# Selection of a crystal by density of states near the Fermi level from films that contain hafnium

We screen 10 films that contain hafnium for a density of states near the Fermi level of 0.70 states/eV per atom, within 0.03 states/eV per atom, calculating one candidate after another with PBEsol in the unnamed code. Each candidate's mean nearest-neighbour distance, as obtained in earlier calculations, is given in the table.

| candidate | crystal structure | film | mean nearest-neighbour distance (Å) |
|---|---|---|---|
| HfMoAs2(010) | Imm2 | 7.1 Å | 2.5750 |
| HfTiN(010) | Cmmm | 11.2 Å | 2.1139 |
| Hf4ZnAu(110) | – | 9 Å, Zn at the surface | 2.8720 |
| ZrHfCO(11-20) | R3m | 6.5 Å | 2.1617 |
| Zr2HfN3(10-10) | – | 8 Å, Hf at the surface | 2.2144 |
| HfTi(010) | Cm | 9.2 Å | 2.8328 |
| HfNi3(0001) | R-3m | 12.7 Å | 2.5190 |
| Hf2AsP(11-20) | P6_3/mmc | 3.7 Å | 2.5308 |
| Hf4CuAu(110) | – | 9 Å, Cu at the surface | 2.7482 |
| HfTi2CN2(110) | I4/mmm | 8.8 Å | 2.0692 |

The choice is guided by earlier results for films that contain hafnium: where the mean nearest-neighbour distance is larger, the density of states near the Fermi level is mostly higher as well.

Zr2HfN3(10-10) comes first and gives 0.38 states/eV per atom. To raise the result, HfNi3(0001) is chosen for its larger mean nearest-neighbour distance of 2.5190 Å. It gives 0.38 states/eV per atom. Since the value falls short of the target, Hf4CuAu(110) follows, with a larger mean nearest-neighbour distance (2.7482 Å) and a result of 1.25 states/eV per atom. A straight line through the last two results puts the target at a mean nearest-neighbour distance of about 2.6033 Å. Of those left, HfMoAs2(010) comes nearest (2.5750 Å) and gives 0.70 states/eV per atom. With the target of 0.70 states/eV per atom met within tolerance, this crystal ends the search. In total, four runs were made.